The question is which of 9 crystals of space group P3m1 that contain nitrogen has a band gap of 1.19 eV, to within 0.08 eV. The band gap is calculated for one candidate at a time with WC in SIESTA. The geometries used here come from an earlier relaxation with PBE. For guidance, the known mean atomic mass of each candidate:

| candidate | mean atomic mass (u) |
|---|---|
| Al2Ga3InN6 | 38.5 |
| ZrTa3Nb4N8 | 69.9 |
| NbRuCN | 55.0 |
| YAl3Ga2N6 | 32.8 |
| Al2GaInN4 | 36.8 |
| Ga2InSbN2 | 67.3 |
| NbVN2 | 43.0 |
| ScAl3Ga2N6 | 29.1 |
| ScGaIn2N4 | 50.0 |

For crystals of space group P3m1 that contain nitrogen, earlier data show a smaller band gap mostly accompanying a higher mean atomic mass. That trend informs which candidate comes next. We begin with Al2Ga3InN6. Its band gap is calculated as 0.93 eV. That is too low, so a crystal with a lower mean atomic mass is next: YAl3Ga2N6, whose mean atomic mass is 32.8 u. It gives 2.08 eV. By a linear estimate the target sits at a mean atomic mass of about 37.2 u, so the next candidate is Al2GaInN4, with 36.8 u, the nearest of those left. Result: 1.20 eV. This crystal meets the target of 1.19 eV, so no further candidates need checking.